### The volume per atom of AgGaS2 (I-42d) as a function of the biaxial strain in the (110) plane

At which biaxial strain in the (110) plane does the volume per atom of AgGaS2 (I-42d) reach 21.4 Å³, within 0.1 Å³? We answer this with a series of PET-OMat-S calculations in UPET. Runs were possible at -3, -1.5, 0, +1.5 and +3 % and at no other settings, which limits the question to these points.

We begin at 0 %, which yields 22.1 Å³. The value so far was too high. Because stretching a crystal usually gives it more volume, the next run used −3 %, which gave 21.4 Å³. The value is therefore acceptable, and the search concludes after two runs in total.